Among 10 crystals of four elements, one with a density of 6.3 g/cm³ (tolerance 0.1 g/cm³) is wanted. Candidates are calculated singly with PBEsol in the unnamed code.

The candidates and their known mean atomic masses are listed here.

```
candidate            mean atomic mass (u)
Ti6AlGaC2 (P4/mmm)                   40.8
Ba2CaHf3O9 (Cmmm)                    66.3
Sc2AlGa3As6 (P31m)                   64.6
Al4SbAsP2 (I-42m)                    45.8
AlGaIn2P4 (P-4m2)                    56.3
Ru2Ge3SnO9 (P4/mmm)                  45.5
AlGaInAs3 (Cc)                       72.7
In7Sb2As4P (R3m)                     98.4
GaIn3BiAs3 (Amm2)                   106.0
Mn3Au2PtSb3 (P3m1)                  124.3
```

The choice of candidate follows a trend seen in earlier results for crystals of four elements: a higher mean atomic mass mostly comes with a higher density. We start with Ba2CaHf3O9. Its density comes out as 7.8 g/cm³. The result is above the target. We move to a lower mean atomic mass and try Ru2Ge3SnO9 (45.5 u), which gives 6.3 g/cm³. It is the crystal that was looked for, found after two runs.